# Crystals that contain tantalum screened for a target effective electron mass

Calculations with PBEsol in GPAW are used to identify which of 16 crystals that contain tantalum has an effective electron mass of 1.896 mₑ, to within 0.090 mₑ. They are done one candidate at a time. Values of the band gap from earlier calculations are available for all candidates and are listed below.

```
candidate              band gap (eV)
TaCu3S4 (P-43m)                  1.9
TaNbIn2O8 (P2)                   3.4
ScTaO4 (P2_1)                    3.1
Ta2S5 (Pbam)                     0.6
TaCoSn (half-Heusler)            1.1
LuScTaNbO8 (P2)                  3.7
Sr2TaAlS6 (C2/m)                 0.6
YScTa2O8 (P1)                    3.3
Sr2ScTaO6 (Fm-3m)                3.1
K3TaNb2O9 (Cm)                   2.0
TaAlO4 (C2/c)                    3.2
ScTaO4 (C2/m)                    3.5
Ca2TaBiO6 (C2/m)                 2.2
TaPb2BiO6 (C2/m)                 1.6
LaScTa2O8 (P2)                   3.9
YTaO4 (P2/c)                     4.0
```

Earlier results for crystals that contain tantalum show that those with a larger band gap mostly have a larger effective electron mass. This guides the choice of the next candidate. The search opens with TaCu3S4. Its effective electron mass is 1.232 mₑ. Too low. We move to a larger band gap and take ScTaO4 (P2_1), whose band gap is 3.1 eV. The result is 1.946 mₑ. This agrees with the target of 1.896 mₑ within the tolerance, which identifies the crystal sought after two runs.